Calculations with PBE in VASP are used to find at which share of Te replaced by Se the density of Te (P3_121) equals 4.406 g/cm³, within 0.080 g/cm³. Calculations are available only at 0, 22.2, 55.6, 88.9 and 100 %.

The calculation at 88.9 %, the first in the series, gives 4.663 g/cm³. Too high so far. A second run at 100 % is needed to see which way to go, and it gives 4.430 g/cm³. The result is within the tolerance, and with that the search is complete after two runs.